This search goes through 10 crystals that contain titanium to find one with a density of states near the Fermi level of 0.391 states/eV per atom within 0.020 states/eV per atom. Candidates are calculated one by one using PBEsol in FLEUR. The crystal structures had been relaxed with LDA before these calculations.

The following table gives the known mean atomic mass for each candidate.

| candidate | mean atomic mass (u) |
|---|---|
| TiSi2 (Cmcm) | 35 |
| Zr6TiTe2 (P-62m) | 94 |
| ZrTiSiGe (Pm) | 60 |
| TiVGe2 (P-6m2) | 61 |
| Ti2InAg (P4mm) | 80 |
| ZrTiGe2 (Amm2) | 71 |
| Ti2NiPtSi4 (Pm) | 58 |
| TiTaN2 (P4/mmm) | 64 |
| TiCo2Sn (Heusler) | 71 |
| ZrTiSiGe (Pmm2) | 60 |

For crystals that contain titanium, earlier results suggest that the mean atomic mass and the density of states near the Fermi level rise together: a higher mean atomic mass mostly means a higher density of states near the Fermi level. The choice of candidate follows this rule. The search begins with Ti2NiPtSi4. Its density of states near the Fermi level is 0.315 states/eV per atom. The value is below the target, so we go to a higher mean atomic mass. TiTaN2, with 64 u, gives 0.407 states/eV per atom. This is the crystal we were looking for, so the search stops here.